## Screening of crystals that contain magnesium for density

Which of 8 crystals that contain magnesium has a density of 6.9 g/cm³, within 0.1 g/cm³? The density is calculated for one candidate at a time with optB86b-vdW in VASP 6.6.1.

The table lists the known mean atomic mass of every candidate.

| candidate | mean atomic mass (u) |
|---|---|
| MgGeP2 (P-4m2) | 40 |
| MgMnBi (half-Heusler) | 96 |
| Mg2Sn (antifluorite) | 56 |
| MgScSe2I (I-4m2) | 71 |
| MgAg (CsCl type) | 66 |
| MgPd (CsCl type) | 65 |
| Mg2ZnO3 (P-6m2) | 27 |
| Ba3MgNb2O9 (P-3m1) | 51 |

For crystals that contain magnesium, earlier results indicate that the density mostly rises with the mean atomic mass: a higher mean atomic mass usually means a higher density. This informs the selection.

1. Calculation begins with Mg2Sn, whose density is 3.6 g/cm³.
2. To raise the result, MgMnBi, with a higher mean atomic mass of 96 u, is calculated next: 6.9 g/cm³.

This crystal is therefore the one sought, and the search ends.